### Ni5Pd2PtSi8 (Pm): biaxial strain in the (100) plane required for a given mean nearest-neighbour distance

For Ni5Pd2PtSi8 (Pm), the biaxial strain in the (100) plane giving a mean nearest-neighbour distance of 2.3144 Å, to within 0.0020 Å, was sought through a series of calculations with PET-OMat-S in UPET 0.3.1. The runs were restricted to the following settings: -4.5, -3, -1.5 and 0 %.

The first run, at 0 %, gave 2.3380 Å. −1.5 % was tried next and gave 2.3258 Å. It had been chosen because the value was too high and because stretching a crystal usually moves its atoms apart. A linear estimate from the last two runs gave about −2.9 %, and the calculation was therefore made at −3 %, the nearest setting, yielding 2.3143 Å. With this value inside the tolerance, the search was complete after three runs.